The aim is the pressure that brings the volume per atom of GaP (wurtzite) to 19.846 Å³, within 0.020 Å³. Calculations with PBEsol in VASP answer this. Computations were restricted to 0, 0.5, 1, 1.5 and 2 GPa.

Starting at 0 GPa, the result is 20.064 Å³. The result is too high. It is known that pressure lowers the volume per atom, which points to 0.5 GPa. The run at 0.5 GPa gives 19.948 Å³.

A straight line through the last two runs reaches the target at about 0.94 GPa. The nearest available setting, 1 GPa, gives 19.836 Å³. The target of 19.846 Å³ is thus met within tolerance, after three runs.